Sought: the strain along [001] under uniaxial stress that brings the Fermi velocity of YRh (CsCl type) to 5.12 ×10⁵ m/s, within 0.02 ×10⁵ m/s. Each run uses PBEsol in VASP. The available settings are -2.25, -1.5, -0.75 and 0 %. No other setting can be run.

At 0 %, the first calculation gives 4.92 ×10⁵ m/s. Since the first run already used an end setting and fell short, the remaining candidates all lie on one side of it. Of these, -0.75 % was tried next and gave 4.97 ×10⁵ m/s. Right direction, too small a step. The next run, at -1.5 %, gives 5.13 ×10⁵ m/s. This is within the tolerance. The search is complete after three runs. An exact 5.12 ×10⁵ m/s would lie at roughly -1.453 %, interpolating between the runs.